**The band gap of crystals of space group R3: a search for a target value**

The task is to find, among 11 crystals of space group R3, one whose band gap equals 1.056 eV within 0.100 eV. Calculations with optB88-vdW in SIESTA are done one candidate at a time. Each candidate's formation energy is available from earlier calculations. These values appear in the table that follows.

| candidate | formation energy (eV/atom) |
|---|---|
| LuAlGa2S6 | -1.21 |
| GaIn3O6 | -1.90 |
| TiZn2GeO6 | -2.22 |
| Ti2AgSbO6 | -2.40 |
| Pd4Bi4Te3Se | -0.28 |
| Sc2TiGeO6 | -3.18 |
| V2AgSbO6 | -1.96 |
| La3ScO6 | -3.76 |
| LaScIn2O6 | -2.79 |
| Pd4Bi4TeSe3 | -0.31 |
| Sc2GaInO6 | -2.98 |

Among crystals of space group R3, a higher formation energy mostly goes with a smaller band gap. We use this to guide the search.

1. The search starts with Sc2TiGeO6, which gives 1.989 eV.
2. This is too high. The next candidate should have a higher formation energy. We take Ti2AgSbO6, with a formation energy of -2.40 eV/atom. It gives 2.191 eV.
3. The result for Ti2AgSbO6 moved away from the target, against the rule of thumb. The formation energy is not all that counts. The search continues. To lower the result, LuAlGa2S6 is taken next, with a higher formation energy of -1.21 eV/atom. It gives 1.010 eV.

With this result the target is met. The search ends here.